The goal is the biaxial strain in the (10-10) plane at which Mg2Pt (P6_222) has a density of 7.126 g/cm³, to within 0.020 g/cm³. Each run uses r2SCAN in VASP 6.6.1. The available settings are -2, -1, 0, +1 and +2 %. No others can be computed.

At 0 %, the result is 7.219 g/cm³. The result is too high, and stretching a crystal usually lowers its density. So +1 % is the next setting. It yields 7.128 g/cm³. Close enough to the target of 7.126 g/cm³. The search ends after two runs.